Among 15 crystals of space group P4/mmm, which one has a density of 2.4 g/cm³, within 0.3 g/cm³? We calculate the density one candidate at a time with r2SCAN in VASP.

We already know the mean atomic mass of all the candidates:

| candidate | mean atomic mass (u) |
|---|---|
| K3TaV2O9 | 36.3 |
| Li2ClF | 17.1 |
| Ba4Hf5PbO15 | 75.6 |
| Ba2HfTiO6 | 59.7 |
| BaPd2P2 | 82.4 |
| W2MoO9 | 50.6 |
| Ba2HfPbO6 | 75.6 |
| CsCdI2Br | 115.8 |
| Pt4SiGe | 146.8 |
| Sr2TaFeO6 | 50.8 |
| KYNb2O6 | 41.0 |
| Zr2TaAlW4 | 140.7 |
| TaAg3 | 126.1 |
| Ge4Se3S | 69.9 |
| TiTaAl5W | 68.4 |

So, going by earlier results for crystals of space group P4/mmm, a higher mean atomic mass mostly means a higher density, and that is how the candidate is chosen.

We start with Pt4SiGe, and its density comes out as 15.2 g/cm³. The result is too high, so a crystal with a lower mean atomic mass comes next: Li2ClF, with a mean atomic mass of 17.1 u. It gives 2.2 g/cm³. That settles it: this crystal is the one we were looking for.